### Tuning the density of LuNbO4 (P2/c) by biaxial strain in the (001) plane

The question is which biaxial strain in the (001) plane brings the density of LuNbO4 (P2/c) to 7.941 g/cm³, within 0.010 g/cm³. Each run uses PBEsol in VASP. Only the settings -0.75, 0, +0.75 and +1.5 % are available for runs.

The first run, at 0 %, gives 7.870 g/cm³.
Because stretching a crystal usually lowers its density, a value that is too low points to −0.75 %. That setting gives 7.945 g/cm³.
That is close enough to 7.941 g/cm³, within tolerance, so no further run is made.
Interpolating between runs puts exactly 7.941 g/cm³ at about −0.710 %.